### Locating a wanted effective electron mass among crystals that contain caesium

Calculations with LAK in VASP 6.6.1 are used to search 11 crystals that contain caesium for one whose effective electron mass comes to 0.447 mₑ, allowing a deviation of 0.020 mₑ, with one candidate calculated at a time. Structural relaxation had been performed earlier with PBEsol, and the resulting crystal structures were used as they were. As a starting point, the table below collects the band gap of each candidate, as obtained in earlier calculations.

```
candidate	structure	band gap (eV)
CsKIBr	P4mm	4.367
Cs6Cl4O	R-3c	2.343
CsRbHfF6	P3m1	8.073
Cs6I4O	R-3c	2.278
CsSnI2Br	P4/mmm	0.345
CsPH2O4	P2_1/m	5.751
Cs2CdPbBr6	Fm-3m	2.597
Cs3I2Br	P4/mmm	4.485
Cs2Pb2I3Br3	Cmmm	1.919
CsSnBrCl2	P4/mmm	0.724
CsRbZrF6	P3m1	7.693
```

Earlier results for crystals that contain caesium show that those with a larger band gap mostly have a larger effective electron mass, and this trend guides the choice of candidates.

For the first candidate, CsSnI2Br, the result is 0.067 mₑ. With the value too low, the next choice is Cs6I4O, which has a larger band gap of 2.278 eV and gives 0.367 mₑ. A straight line through the last two results puts the target at a band gap of about 2.793 eV. Among the remaining candidates, Cs2CdPbBr6 comes nearest, with 2.597 eV, and it gives 0.291 mₑ. With Cs2CdPbBr6, the result moves away from the target rather than towards it, indicating that the band gap is not the whole story. The search continues with the remaining candidates. Because the value is below the target, CsKIBr is tried next, since its band gap of 4.367 eV is larger. It returns 0.371 mₑ. Drawing a straight line through the two most recent results places the target near a band gap of 6.048 eV, so CsPH2O4, the closest of those left at 5.751 eV, is calculated next and yields 0.461 mₑ. The search therefore ends with this crystal, which matches the target of 0.447 mₑ after five runs.